### Search among crystals that contain lead for a target effective electron mass

This section looks for an effective electron mass of 0.22 mₑ among 13 crystals that contain lead, with a tolerance of 0.05 mₑ. Calculations use PBE in GPAW and are done one by one. The band gap of each candidate is known from earlier calculations:

| candidate | band gap (eV) |
|---|---|
| BaTi3Pb2O9 (P3m1) | 2.541 |
| Ca2PbF6 (P-3m1) | 4.766 |
| HfPbO3 (cubic perovskite) | 2.367 |
| CsPbI2Cl (Pmmm) | 2.367 |
| ZnPbS2 (R3m) | 0.898 |
| SiGe2PbO8 (C2) | 1.709 |
| HfAg4SnPb2Se8 (C2) | 0.687 |
| Hg2Pb2Se3S (Pm) | 0.429 |
| ZrSnPb2O6 (R3m) | 2.940 |
| BaNbCrPbO6 (F-43m) | 0.873 |
| Ti2SnPb3O9 (Pm) | 2.021 |
| Cs2SnPbI6 (P4/mmm) | 0.841 |
| PbZrO3 (I4/mcm) | 2.137 |

Earlier data on crystals that contain lead show a trend. A larger band gap mostly comes with a larger effective electron mass.

BaTi3Pb2O9 is calculated first. The effective electron mass is 1.56 mₑ.

This is too high. A crystal with a smaller band gap is next: Hg2Pb2Se3S, with 0.429 eV. It gives 0.14 mₑ.

Drawing a straight line through the last two results gives a band gap near 0.548 eV. Next is HfAg4SnPb2Se8, with 0.687 eV. It gives 0.61 mₑ.

The search ends without a match. Based on the results so far and the search rule, the wanted crystal should have a band gap between 0.429 eV and 0.687 eV. No untried candidate falls in that range. The closest result was for Hg2Pb2Se3S, at 0.14 mₑ.